**Setting the mean nearest-neighbour distance of Ba2Zr3PbO9 (P4/mmm) by varying the pressure**

This part of the report searches for the pressure that gives Ba2Zr3PbO9 (P4/mmm) a mean nearest-neighbour distance of 2.241 Å, within 0.002 Å, based on calculations with PBEsol in the unnamed code. Only the settings 0, 2.5, 5, 7.5 and 10 GPa were available for the runs.

A first run was made at 10 GPa and gave 2.213 Å. Physics gives a clear hint here: pressure usually brings the atoms closer together. With the value too low, the next setting to try was 5 GPa, and it produced 2.231 Å. According to a straight line through the last two points, the target lies at about 2.2 GPa. The nearest setting that can be used is 2.5 GPa, which gives 2.241 Å. Since this result lies within the tolerance, the search was complete after three runs.